### Finding the share of As replaced by Sb that gives AlInAsP (Pm) a target lattice parameter a

The aim of this search is to find the share of As replaced by Sb at which the lattice parameter a of AlInAsP (Pm) reaches 7.108 Å, within 0.020 Å. The question is answered with PBEsol calculations in VASP. The calculations are possible at the settings 0, 25, 50, 75 and 100 % and at no others.

The first calculation, at 75 %, gives 7.314 Å. The result so far is too high, but with only one point the direction of change is not yet known. A second run at 100 % gives 7.386 Å. Drawing a straight line through the last two runs places the target near 3 %. The closest setting that can be used is 0 %, and there the result is 7.075 Å.

The target lies between the results at 0 % and 75 %, so the next run is made at 50 %, between the two. It gives 7.240 Å. Since the results at 0 % and 50 % bracket the target, a setting between them, 25 %, is tried next and gives 7.157 Å. The closest result is that of 0 %, with 7.075 Å. It belongs to one of the two neighbouring settings 0 % and 25 %, whose results enclose the target of 7.108 Å without either falling within the tolerance. A straight line between them reaches the target at about 10 %.